**Screening crystals that contain gallium for a target minimum direct gap**

Goal: find a crystal among 10 crystals that contain gallium with a minimum direct gap of 5.848 eV ± 0.200 eV. Each candidate gets its own r2SCANh run in the unnamed code. All structures come from an earlier relaxation with PBE. Here is the known mean atomic mass for every candidate:

```
candidate	structure	mean atomic mass (u)
GaInCu2O4	P-3m1	47.0
ScGaIn2O6	R3	44.0
LuGaIn2O6	R3	57.0
YGaIn2O6	R3	48.4
AlGaIn2O6	R3	42.2
GaPO4	P3_121	27.4
YSc3GaN5	R3m	36.4
GaInAs2	R3m	83.6
GaInAs2	P-4m2	83.6
LuSc3Al2Ga2O12	R3	34.8
```

Earlier results for crystals that contain gallium show that those with a higher mean atomic mass mostly have a smaller minimum direct gap. That guides which candidate to try.

First candidate: GaInCu2O4. Its minimum direct gap comes out at 2.301 eV. That's too low, so next is a crystal with a lower mean atomic mass: GaPO4, at 27.4 u. It gives 6.169 eV. A linear estimate from the two most recent results suggests a mean atomic mass of approximately 29.0 u. The nearest remaining candidate is LuSc3Al2Ga2O12, with 34.8 u, which yields 5.968 eV. So this crystal is the one, and no further candidates need checking.